Calculations with r2SCAN, performed with VASP, are used to establish at which thickness of a film with (100) faces the mean nearest-neighbour distance of Mg5Te3Se2 (C2/m) comes to 2.714 Å within 0.002 Å. The settings open to calculation are restricted to 4.6, 9.2, 13.7 and 18.3 Å.

The first run, at 18.3 Å, gives 2.738 Å. A value that is too high was obtained in the first run, which used the end point of the range of settings. The remaining settings all lie on one side of it, and 9.2 Å is taken next. It gives 2.713 Å. The tolerance is thereby met, and no further runs are needed.